Screening indium-doped crystals for a wanted substitution energy

We look among 13 indium-doped crystals for a substitution energy of 0.68 eV within 0.10 eV, calculating one candidate after another with PET-OMat-S in UPET.

Known changes in volume per atom of the candidates, from earlier calculations:

| candidate | crystal structure | defect | change in volume (%) |
|---|---|---|---|
| YFe2Si2 | I4/mmm | In-doped, cell of 25 atoms | 3.4 |
| GeSn7 | P-43m | In-doped, cell of 32 atoms | 1.0 |
| Mg2SiSnN4 | I-4 | In-doped, +3% biaxial strain in the (001) plane, cell of 32 atoms | 3.8 |
| CaSi2 | R-3m | In-doped, cell of 24 atoms | 3.0 |
| RbCdF3 | cubic perovskite | In-doped, cell of 35 atoms | 0.0 |
| Si4Ge | Imma | In-doped, cell of 30 atoms | 1.8 |
| CdGeP2 | R3m | In-doped, cell of 28 atoms | 0.9 |
| Si3GeSnC3 | P3m1 | In-doped, cell of 32 atoms | 1.0 |
| AlCu | C2/m | In-doped, cell of 30 atoms | 1.7 |
| Sn3PbSe4 | Pm-3m | In-doped, cell of 32 atoms | -0.3 |
| Ga2O3 | R-3c | In-doped, cell of 40 atoms | 1.9 |
| ZnCd3Se4 | P-43m | In-doped, cell of 32 atoms | 2.0 |
| SiPbC2 | P-4m2 | In-doped, cell of 32 atoms | -0.6 |

Guide: for indium-doped crystals, earlier results show a higher substitution energy mostly where the change in volume per atom is larger.

For In-doped SiPbC2, tried first, the substitution energy comes out at -0.92 eV. Too low. Next is In-doped GeSn7, whose change in volume per atom is larger (1.0 %). Result: -0.10 eV. Too low, hence In-doped AlCu, with change in volume per atom 1.7 %, which is larger. It gives 0.62 eV. So this crystal is the one sought.